The aim is to find the strain along [1-100] under uniaxial stress at which ZrHfS4 (P-3m1) attains a density of 5.062 g/cm³ (tolerance 0.008 g/cm³). Calculations with MACE-MPA-0+D3(BJ) in MACE are used to answer this. Results can be obtained at -4.5, -3, -1.5 and 0 %. Intermediate or additional settings are not available.

The search begins at -1.5 %, which gives 5.084 g/cm³.

At this stage the result is too high. It is known that stretching a crystal usually lowers its density. The search therefore moves to 0 %, where the value is 5.043 g/cm³. The search ends without a suitable setting. Settings -1.5 % and 0 % are adjacent and bracket the target of 5.062 g/cm³, but both results fall outside the tolerance. Of the two, 0 % comes closest, at 5.043 g/cm³. A straight line between them would meet the target near -0.7 %.